Strain along a shortest lattice vector under uniaxial stress required for a target electron affinity in BiSb3Te4Se2 (single layer)

This record addresses the following question: at which strain along a shortest lattice vector under uniaxial stress does the electron affinity of BiSb3Te4Se2 (single layer) reach 4.462 eV, within 0.007 eV? The answer is determined by calculations with PBEsol in GPAW. The search is restricted to the computed settings, namely -0.5, 0, +0.5 and +1 %.

Starting at 0 %, the value obtained is 4.440 eV. This is below the target. Since one run does not show which direction to take, a second run is made at +1 %, giving 4.508 eV. A linear estimate from the last two results places the target near +0.32 %. The closest setting, +0.5 %, gives 4.474 eV. For this entry no available setting is accepted. The target, 4.462 eV, falls between the results at 0 % and +0.5 %, two neighbouring settings, and neither is within the tolerance. The closest value, 4.474 eV, comes from +0.5 %. On a straight line between the two results the target corresponds to about +0.32 %.

All of the runs described in this section appear in the table below, ordered as they were performed.

```
strain (%)  electron affinity (eV)
0                            4.440
1                            4.508
0.5                          4.474
```